Among 15 crystals that contain scandium, we look for one whose band gap is 1.52 eV, give or take 0.10 eV, using r2SCAN in GPAW 26.7.0 to calculate one candidate after another. Earlier calculations give the mean nearest-neighbour distance of each candidate, as listed below.

| candidate | mean nearest-neighbour distance (Å) |
|---|---|
| ScAgSn (half-Heusler) | 2.806 |
| ScAgO2 (R-3m) | 2.087 |
| Li2ScSbS4 (C2/m) | 2.637 |
| MgSc2Ga2 (P4/mbm) | 2.709 |
| ScAlAs2 (P-4m2) | 2.521 |
| ScIr3 (Cu3Au type) | 2.774 |
| ScAlGa2O6 (R3) | 1.935 |
| ScInN2 (Amm2) | 2.256 |
| ScTi2AgO6 (I-42m) | 2.034 |
| ScRhSe (half-Heusler) | 2.627 |
| ScIn3 (Cu3Au type) | 3.170 |
| Sc2CdSnO6 (P-6m2) | 2.039 |
| ScInN2 (Cmmm) | 2.251 |
| ScNbN2O (Cmmm) | 1.942 |
| Ba2ScTaO6 (Pmm2) | 2.159 |

Within crystals that contain scandium, earlier results link a larger mean nearest-neighbour distance to a smaller band gap in most cases. That link steers the choice.

1. The search starts with ScAlGa2O6, whose band gap turns out to be 4.39 eV.
2. The value is above the target, so the next choice is ScAgSn, with a larger mean nearest-neighbour distance of 2.806 Å, and it gives 0.00 eV.
3. If the last two results are joined by a straight line, the target falls at a mean nearest-neighbour distance of roughly 2.504 Å. Of the remaining crystals, ScAlAs2 (2.521 Å) is nearest, and it yields 1.26 eV.
4. The result is too low. Aiming higher, we pick a candidate with a smaller mean nearest-neighbour distance, namely ScInN2 (Amm2) with 2.256 Å, and obtain 1.17 eV.
5. The value for ScInN2 (Amm2) moves the wrong way, showing that more than mean nearest-neighbour distance matters. The search carries on. Since the result is too low, the search turns to ScAgO2, whose mean nearest-neighbour distance is smaller at 2.087 Å. Its result is 2.50 eV.
6. A straight-line estimate from the last two runs calls for a mean nearest-neighbour distance of around 2.212 Å. Next comes ScInN2 (Cmmm), the nearest remaining candidate at 2.251 Å, which gives 1.56 eV.

That matches the target of 1.52 eV within the tolerance, so the search ends with this crystal.